Locating the biaxial strain in the (001) plane that sets the minimum direct gap of Al3CuP2Se2 (P-4m2)

Calculations with r2SCAN in the unnamed code were used to find the biaxial strain in the (001) plane at which Al3CuP2Se2 (P-4m2) has a minimum direct gap of 1.15 eV, within 0.01 eV. The accessible settings are restricted to -1, 0, +1 and +2 %.

The first run, at -1 %, gave 1.25 eV. Starting at the limit of the range, the first run gave too high a value. The remaining settings all lie on one side of it. Of these, +1 % comes next. Its run gives 1.18 eV. A straight line through the last two runs reaches the target at about +1.9 %. The nearest available setting is +2 %, which gave 1.16 eV. This meets the tolerance. In total, the search required three runs.